The aim was to find the biaxial strain in the (100) plane for which SnO2 (rutile) has a band gap of 0.79 eV, to a tolerance of 0.02 eV. Calculations were carried out with PBEsol in VASP 6.6.1. Runs are available at -1, 0, +1 and +2 % and at no other settings.

The search started at 0 %, where the value obtained was 0.88 eV. The value is too high, and one point alone does not indicate the direction of the trend. A second run at +2 % gave 0.69 eV. From a linear estimate through the last two runs, the target should be reached at roughly +0.9 %. At +1 %, the closest accessible setting, the value was 0.78 eV. The result is within the tolerance, and no further runs were needed. In total the search took three runs.